### A target surface energy among films that contain europium

The target is a surface energy of 0.57 J/m², with a tolerance of 0.04 J/m². There are 8 films that contain europium to choose from. Each surface energy comes from a PBEsol calculation in the unnamed code. Each candidate has a known mean nearest-neighbour distance from previous calculations. The table shows these values.

| candidate | crystal structure | film | mean nearest-neighbour distance (Å) |
|---|---|---|---|
| EuIn2Bi2(10-10) | P-3m1 | 13.9 Å | 3.0707 |
| EuFe2As2(101) | I4/mmm | 7.4 Å | 2.4112 |
| EuAl2GaAs(11-20) | P3m1 | 8.5 Å | 2.6172 |
| EuCd2As2(0001) | P-3m1 | 7.1 Å | 2.7113 |
| EuMnCoAs2(100) | I-4m2 | 5.9 Å | 2.4361 |
| EuB6(110) | Pm-3m | 11.7 Å | 1.8461 |
| EuZn2P2(11-20) | P-3m1 | 6.0 Å | 2.4741 |
| EuO(110) | rock salt | 5.3 Å | 2.4112 |

The choice of candidate relies on earlier results for films that contain europium. In those results, the surface energy is mostly lower where the mean nearest-neighbour distance is larger.

The first crystal tried is EuO(110), with a surface energy of 1.34 J/m².

The value is too high. The next crystal, EuCd2As2(0001), has a larger mean nearest-neighbour distance of 2.7113 Å. The result is 0.54 J/m².

The search is complete after two runs. This crystal meets the target.